**Target volume per atom for MnSe (I-4m2): a search over biaxial strain in the (110) plane**

Using GPAW with PBE, the search determines the biaxial strain in the (110) plane at which the volume per atom of MnSe (I-4m2) equals 23.793 Å³, within a tolerance of 0.030 Å³. Calculations are limited to a fixed set of settings, namely -3.6, -2.4, -1.2 and 0 %.

The first run, at 0 %, gives 24.389 Å³. The value obtained so far is too high. Because stretching a crystal usually gives it more volume, the search moves to -1.2 %, which gives 24.206 Å³. Drawing a straight line through the two most recent results puts the target near -3.9 %, so the next run uses the closest available setting, -3.6 %, and obtains 23.775 Å³. With this, the target of 23.793 Å³ is met within the tolerance, and no further runs are needed.